**Al2NiCu5 (R-3m): biaxial strain in the (11-20) plane required for a specified volume per atom**

This search looks for the biaxial strain in the (11-20) plane that brings the volume per atom of Al2NiCu5 (R-3m) to 11.78 Å³, to within 0.03 Å³, using MACE-MPA-0 calculations in MACE. The workflow accepts -3, -2, -1 and 0 % as settings and no others.

The initial run is made at 0 % and gives 12.29 Å³.

It is known that stretching a crystal usually gives it more volume. As the value so far is too high, -2 % is the appropriate next setting. It yields 11.95 Å³.

From the last two runs, a linear estimate places the target at about -3.0 %. At -3 %, the nearest setting available, the result is 11.78 Å³.

The target of 11.78 Å³ is met within the tolerance after three runs.